Finding the pressure that gives MoSi2 (I4/mmm) a chosen Young's modulus

At which pressure does the Young's modulus of MoSi2 (I4/mmm) reach 502 GPa, within 4 GPa? This section answers the question with PBEsol calculations in VASP 6.6.1. The runs can only be made at the following settings: 0, 5, 10 and 15 GPa.

The search begins with a run at 5 GPa, which gives 472 GPa. That is too low. To find out which way to move, a second run at 15 GPa is needed. It gives 526 GPa.

From the last two runs, a linear estimate gives about 10.6 GPa. The run at 10 GPa, the nearest setting available, yields 500 GPa. Since this is close enough to 502 GPa, the search is complete.